## Tuning the lattice parameter a of CdO (zinc blende) by share of Cd replaced by Y

This entry seeks the share of Cd replaced by Y at which CdO (zinc blende) has a lattice parameter a of 5.079 Å. A deviation of 0.003 Å is accepted. The runs use PBEsol in Quantum ESPRESSO. Only the settings 0, 6.25, 12.5 and 25 % are available for runs.

Starting at 12.5 % gives a value of 5.092 Å.

This is too high. One run does not show which way to go. A second run at 0 % gives 5.066 Å.

A straight line through the two latest points reaches the target at roughly 6.2 %. The setting 6.25 % comes closest. The run there gives 5.078 Å.

This is close enough to the target. No further runs are needed.